Target: an ionisation energy of 5.81 eV for HfO2 (P4_2/nmc), within 0.02 eV. Variable: thickness of a film with (100) faces. Method: PBEsol in VASP. The available settings are limited to 3.6, 7.1, 10.7 and 14.2 Å.

Run 1 at 10.7 Å yields 5.74 eV. Too low. With one run the direction is unknown, so a second run is made at 14.2 Å: 5.72 eV.

Wrong direction. The next run, at 7.1 Å, gives 5.82 eV. The target is 5.81 eV, and this result is within tolerance. The search ends after three runs.